### Screening of films with (001) faces with respect to ionisation energy

Among 12 films with (001) faces, the one with an ionisation energy of 3.96 eV, within 0.10 eV, was sought. The ionisation energy was calculated for one candidate at a time at the revTPSS level with VASP. All calculations were performed on geometries previously relaxed with PBEsol.

The following table lists the candidates together with their band gap, taken from earlier calculations.

```
candidate	crystal structure	film	band gap (eV)
Na3AlP2(001)	Ibam	6.7 Å	1.16
Zn3SbP5(001)	–	14 Å, Sb at the surface	1.31
LiAlO2(001)	P4_12_12	4.7 Å	3.70
NaClO3(001)	P2_1/m	6.2 Å	5.69
LiCl(001)	rock salt	5.1 Å	6.16
CaF2(001)	Pnma	13.9 Å	6.79
ZrHfO4(001)	P2_1/c	5.4 Å	3.84
TiO2(001)	P4_2/mnm	7.4 Å	1.71
ZnP2(001)	–	14 Å, P at the surface	1.56
Ba2HfO4(001)	I4/mmm	20.0 Å	3.01
ZnSn2O5(001)	Cmcm	10.3 Å	1.00
TaInO4(001)	–	8 Å, O at the surface	2.80
```

Among films with (001) faces, a larger band gap has been found in earlier results to go mostly with a higher ionisation energy, and the selection was guided accordingly.

The calculation for TiO2(001), chosen as the first candidate, yielded 5.63 eV.

The result lay above the target. Accordingly, a candidate with a smaller band gap was selected, namely Na3AlP2(001) (1.16 eV), which gave 4.00 eV.

This crystal matches the target of 3.96 eV within the tolerance and was accordingly taken as the result of the search.